Minimum direct gap of BSb (single layer) as a function of biaxial strain in its plane

The aim is to set the biaxial strain in its plane so that BSb (single layer) reaches a minimum direct gap of 0.64 eV, to within 0.01 eV. Calculations with HSE06@PBE in GPAW 26.7.0 are used for this. The geometries come from an earlier relaxation with PBEsol. We can only run the calculations at -1, 0, +1 and +2 %.

Run one, at 0 %, returns 0.55 eV. That is too low. A second point is needed to see the trend. At +1 % the value is 0.60 eV.

A straight line through the last two runs reaches the target at about +1.8 %. The nearest setting available is +2 %. It gives 0.64 eV. That lies within the tolerance. The search is complete after three runs.

The runs above are summarised in the table that follows, in the order in which they were made.

| strain (%) | minimum direct gap (eV) |
|---|---|
| 0 | 0.55 |
| 1 | 0.60 |
| 2 | 0.64 |